Strain along [001] under uniaxial stress and the mean nearest-neighbour distance of ZrHf2TiO8 (Cm)

At which strain along [001] under uniaxial stress does the mean nearest-neighbour distance of ZrHf2TiO8 (Cm) reach 2.008 Å, within 0.001 Å? PET-OMat-S calculations in UPET are used to find out. Runs are available only at -1.5, 0, +1.5 and +3 %.

At 0 %, the starting point, the result is 2.018 Å. The last result is too high. Given that stretching a crystal usually moves its atoms apart, the search continues with -1.5 %. The result there is 2.008 Å. The value falls inside the tolerance, and the search ends here.